Searching among crystals that contain indium for a chosen formation energy

Among 10 crystals that contain indium, we look for one with a formation energy of -0.0811 eV/atom, within 0.0200 eV/atom. The formation energy is calculated for one candidate at a time with PET-OMat-S+D3(BJ) in UPET. Here is the volume per atom for each candidate, as found in earlier calculations.

| candidate | volume per atom (Å³) |
|---|---|
| ScGaInN3 (P3m1) | 11.164 |
| InSbTe2S (R3m) | 28.370 |
| In4Sb2AsP (P-42m) | 30.942 |
| Sc2InN3 (P-3m1) | 11.712 |
| In4As3P (P-43m) | 27.819 |
| In4BSb2P3 (Cm) | 25.083 |
| InCuTeS (P1) | 24.973 |
| Al2InAs2N (I-4m2) | 19.031 |
| Ga5InAs3P3 (P3m1) | 22.423 |
| Ga2In4TeSe5 (Cm) | 28.569 |

For crystals that contain indium, earlier results suggest a useful rule: where the volume per atom is larger, the formation energy is mostly higher too. This helps decide which candidate to try.

Starting with In4As3P, we find a formation energy of -0.1669 eV/atom. The last result lies below the target, which calls for a larger volume per atom. The candidate Ga2In4TeSe5, at 28.569 Å³, yields -0.4489 eV/atom. The rule of thumb does not hold for Ga2In4TeSe5, whose result moved away from the target. Other things besides the volume per atom matter, so the search continues. Since the value falls short, the search moves to In4Sb2AsP, whose volume per atom of 30.942 Å³ is larger. It gives -0.0728 eV/atom. This is close enough to the target of -0.0811 eV/atom, so this crystal is the one the search was looking for, found after three runs.